The aim here is to find the pressure for which AlGa7N8 (Cm) has a density of 5.979 g/cm³, to within 0.010 g/cm³. Calculations were carried out with VASP 6.6.1 at the r2SCAN level. Runs are available at 0, 2, 4, 6 and 8 GPa and at no other settings.

We began at 0 GPa, which yields 5.758 g/cm³.

Because pressure raises the density, a result that is too low points towards 2 GPa. The calculation at that setting gives 5.815 g/cm³.

From the last two runs, a linear estimate puts the target at approximately 7.8 GPa. At 8 GPa, the closest available setting, the value is 5.977 g/cm³.

With the target of 5.979 g/cm³ now matched within the tolerance, the search ends after three runs.